At what strain along [100] under uniaxial stress does the volume per atom of W5Si7Ge3 (Fmm2) reach 13.84 Å³, within 0.02 Å³? We answer this with PET-MAD-S 1.6 calculations in UPET 0.3.1. Keep the available settings in mind. They are -2, -1, 0, +1 and +2 %, and nothing in between.

We start at +1 %. The result is 13.95 Å³. With the value too high, we look to what we know: stretching a crystal usually gives it more volume. This points to −1 %, which gives 13.74 Å³.

The linear estimate from the last two runs is about 0.0 %. The nearest setting is 0 %. There we get 13.85 Å³. The search ends here, after three runs, since this result meets the target within the tolerance.